The task is to find, among 11 films with (100) faces, a crystal whose ionisation energy is 5.617 eV, within 0.090 eV. Each candidate is calculated in turn with LDA as implemented in GPAW. The crystal structures had been relaxed with r2SCAN before these calculations. The band gap of each candidate is known from earlier calculations and is listed in the following table.

| candidate | crystal structure | film | band gap (eV) |
|---|---|---|---|
| LiGaO2(100) | Pna2_1 | 8.1 Å | 1.9 |
| GaTlSe2(100) | I4/mcm | 4.0 Å | 0.8 |
| Ga3Sb2P(100) | Imm2 | 8.3 Å | 0.8 |
| CdHg4S5(100) | Imm2 | 8.3 Å | 0.8 |
| HfSnO4(100) | Cmmm | 6.8 Å | 1.8 |
| AlIn2As3(100) | I-4m2 | 10.5 Å | 0.7 |
| AlGa2P3(100) | C2 | 17.3 Å | 1.1 |
| InI(100) | Cmcm | 7.1 Å | 1.7 |
| Ga2O3(100) | C2/m | 17.9 Å | 2.1 |
| InCl(100) | Cmcm | 8.6 Å | 1.7 |
| Zn2AgBO4(100) | I-42m | 4.7 Å | 1.1 |

Among films with (100) faces, a larger band gap has mostly gone together with a higher ionisation energy in earlier results, and the choice of candidates is guided by this.

1. We start with AlIn2As3(100), which gives 5.138 eV.
2. Since the result is too low, the next candidate should have a larger band gap. We choose AlGa2P3(100), with 1.1 eV, and obtain 5.591 eV.

This crystal is therefore the one that was sought, and the search ends after two runs.